At what biaxial strain in the (0001) plane does GaInAsP (P3m1) attain a mean nearest-neighbour distance of 2.491 Å, to within 0.002 Å? Calculations with PBEsol in VASP are used to answer this. Within this study, a crystal can be evaluated at -2.4, -1.2, 0, +1.2 and +2.4 % only.

At -2.4 %, the initial calculation yields 2.446 Å. The result up to this point is too low. Given that stretching a crystal usually moves its atoms apart, the setting -1.2 % is examined next. It gives 2.459 Å. A straight line through the last two results reaches the target at about +1.8 %. The nearest available setting, +1.2 %, gives 2.482 Å. Drawing a straight line through the two most recent points, one expects the target at roughly +2.1 %. The run at +2.4 %, the nearest available setting, gives 2.490 Å. The target of 2.491 Å is thereby met within the tolerance, and the search stops here.